Which strain along [11-20] under uniaxial stress gives TiN (P6_3/mmc) the wanted volume per atom

The task was to set the strain along [11-20] under uniaxial stress so that TiN (P6_3/mmc) had a volume per atom of 9.722 Å³, within 0.010 Å³. Calculations with PBEsol in VASP 6.6.1 answered it. The available settings were -2, -1, 0, +1 and +2 %. No others could be used.

The first run was at 0 %. It gave 9.598 Å³. The current value was too low. The next step followed from the fact that stretching a crystal usually gives it more volume. We chose +1 %. It gave 9.658 Å³.

The linear estimate from the last two runs was about +2.1 %. The nearest setting we could use was +2 %. There the value was 9.719 Å³. This was within the tolerance. The search stopped.